To find which of 12 crystals of space group P422 came to a mean nearest-neighbour distance of 2.22 Å, within 0.04 Å, candidates were calculated singly in CP2K with PBE. Each candidate's mean atomic mass had been known before the search and is given here.

| candidate | mean atomic mass (u) |
|---|---|
| ZrHfGe2O8 | 45.2 |
| NbSbTe8 | 123.5 |
| Al8Cu2PtIr | 60.9 |
| ZrHfNb2O8 | 48.6 |
| ZrWTe8 | 129.6 |
| TaSnS8 | 55.6 |
| HfWTe8 | 138.3 |
| TiWTe8 | 125.3 |
| HfTi2GeO8 | 39.6 |
| TaNbTe8 | 129.5 |
| WSnTe8 | 132.3 |
| TaWS8 | 62.1 |

For crystals of space group P422, earlier results indicated that the mean nearest-neighbour distance was mostly larger where the mean atomic mass was higher. This rule guided the search.

TiWTe8 was calculated first. Its mean nearest-neighbour distance was 2.87 Å. Since the value exceeded the target, the next candidate was TaWS8, with a lower mean atomic mass of 62.1 u. Its result was 2.33 Å. Taking a linear estimate through the two latest results, the target corresponded to a mean atomic mass of about 49.2 u. ZrHfNb2O8 came nearest with 48.6 u and gave 2.03 Å. A linear estimate from the last two results placed the target near a mean atomic mass of 57.2 u. The closest candidate left was TaSnS8, with 55.6 u, which gave 2.24 Å. This was the crystal sought, and the search ended after four runs.